To see where the band gap of GaInS2 (single layer) comes to 2.26 eV within 0.01 eV, I varied the biaxial strain in its plane and calculated each case with PBEsol in VASP 6.6.1. Any run I do has to be at one of -2, -1, 0, +1 and +2 %, as no other settings are possible.

My first run, at 0 %, gave 2.04 eV. This was too low. To see which way the value moves, I ran −2 % as well and got 2.29 eV.

With −2 % and 0 % on either side of the target, the next run was at −1 %. It gave 2.24 eV. I could not find a setting within the tolerance. The target, 2.26 eV, lies between what I got for −2 % and for −1 %, which are next to each other in the list. −1 % is closer, with 2.24 eV, and linear interpolation suggests the target would be reached near −1.4 %.

The table below collects the runs described above, in the order in which I made them.

```
strain (%)	band gap (eV)
0	2.04
-2	2.29
-1	2.24
```